The question was at which biaxial strain in the (001) plane the density of Hf2NbVC4 (Pmmm) comes to 10.078 g/cm³, within 0.020 g/cm³. We answered it with r2SCAN calculations in VASP. The calculations are limited to -3, -2, -1 and 0 %.

The starting point was −1 %, which gave 10.216 g/cm³.

So far the result is too high. It is known that stretching a crystal usually lowers its density. The search therefore moves to 0 %. There the value is 10.067 g/cm³.

This meets the tolerance. In total, the search required two runs.

Interpolating between the runs, exactly 10.078 g/cm³ would be reached at about −0.07 %.